# Adjusting biaxial strain in its plane to reach a chosen film height in Bi2Te2Se (single layer)

Task: find the biaxial strain in its plane at which the film height of Bi2Te2Se (single layer) reached 7.255 Å, within 0.009 Å. Calculations were run with PET-MAD-S 1.6 in UPET 0.3.1. We could run the calculations at -0.75, 0, +0.75 and +1.5 %, and at no other settings.

The first run, at -0.75 %, gave 7.309 Å. The first run had used a setting at one end of the range, and its result was too high. Only settings on one side were left, so 0 % came next. It gave 7.250 Å. That met the target within the tolerance. The search was closed after two runs.